**GaAlN2 (R3m) and the share of Ga replaced by Sc needed for a target volume per atom**

This search asks which share of Ga replaced by Sc gives GaAlN2 (R3m) a volume per atom of 11.37 Å³, to within 0.07 Å³. Each step is a PBEsol calculation in the unnamed code. Only the settings 0, 33.3, 66.7 and 100 % are available for calculation.

Starting at 100 %, we get 12.33 Å³. No setting lies past the first one, and that first run gives a value that is too high. The search therefore turns to the remaining side and tries 66.7 %, which produces 11.84 Å³. A linear estimate places the target around 35 %. We take the nearest setting, 33.3 %, and obtain 11.38 Å³. This result lies close enough to the target of 11.37 Å³, and the search ends after three runs.